We seek the pressure at which Al3Ga4As6P (R3m) has a volume per atom of 21.247 Å³, to within 0.100 Å³. The answer comes from CHGNet 0.3.0 calculations run in the chgnet package. Calculations are available only at 0, 1.5, 3 and 6 GPa.

The initial run is made at 0 GPa and gives 23.191 Å³. So far the value is too high. The relevant fact is that pressure lowers the volume per atom. Accordingly, 1.5 GPa is tried next. Its result is 22.433 Å³. The last two runs define a straight line that meets the target at roughly 3.8 GPa. The setting 3 GPa lies closest to this. It gives 22.021 Å³. Fitting a straight line through the last two runs suggests about 5.8 GPa. At 6 GPa, the nearest available setting, the value is 21.272 Å³. The target of 21.247 Å³ is thus met within the tolerance. The search ends after four runs.